The search looks for the strain along [0001] under uniaxial stress that brings the volume per atom of Sc3BiO6 (R3) to 12.609 Å³ within 0.006 Å³, using PBEsol calculations in SIESTA. Runs are possible only at 0, +0.5, +1 and +1.5 %.

A first run at 0 % yields 12.556 Å³.

So far the value is too low. Given that stretching a crystal usually gives it more volume, +0.5 % is run next and produces 12.592 Å³.

The last step went the right way but not far enough, so the next run is at +1 %, further on. It gives 12.624 Å³.

The target 12.609 Å³ lies between the results for the neighbouring settings +0.5 % and +1 %, but neither is within the tolerance. The closest is +1 %, with 12.624 Å³. A straight line between the two results reaches the target at about +0.77 %.